## Crystals that contain tin screened for a given band gap

Among 11 crystals that contain tin, one with a band gap of 0.613 eV ± 0.100 eV is to be found. RPBE calculations in GPAW are made for one candidate at a time.

For reference, formation energy is listed below for all candidates, taken from calculations made earlier.

```
candidate   structure  formation energy (eV/atom)
Si6GeSn           R3m                      0.0801
Ba2ZrSnO6       Fm-3m                     −2.5642
SiGe2Sn         P-4m2                      0.0784
Si2GeSn3         Imm2                      0.1289
MgSnTeSe         P3m1                     −0.5900
AgPd2Sn         F-43m                     −0.2374
FeSn2          P4/mmm                      0.1551
Ba2TiSnO6       Fm-3m                     −2.4211
BaSrTiSnO6      F-43m                     −2.4336
Cu2SnBi         P-6m2                      0.0518
Si2GeSnO8        Cmm2                     −1.7812
```

Earlier results for crystals that contain tin show that those with a higher formation energy mostly have a smaller band gap. This was used to guide the choice of candidates.

First, FeSn2 is tried, giving 0.000 eV. Since the value is too low, a lower formation energy is looked for. AgPd2Sn (−0.2374 eV/atom) is chosen and gives 0.000 eV. With the result below the target, MgSnTeSe is calculated next, as its formation energy of −0.5900 eV/atom is lower. This yields 0.597 eV. The search is complete at this point. The crystal sought is this one, found after three runs.